Using VASP and LDA, we look for the strain along [110] under uniaxial stress at which the calculated density of AlCuPt2 (P4/mmm) equals 14.769 g/cm³, allowing a deviation of 0.010 g/cm³. The calculations in this exercise can only be run at the following settings: -1.5, 0, +1.5 and +3 %.

The first calculation, at 0 %, yields 14.915 g/cm³.

Our current result is too high, and we know that stretching a crystal usually lowers its density. This tells us which side of the range to search, and the next run, with +3 %, gives 14.776 g/cm³.

Since the value now falls within the tolerance, no further runs are needed, and the search finishes after two runs.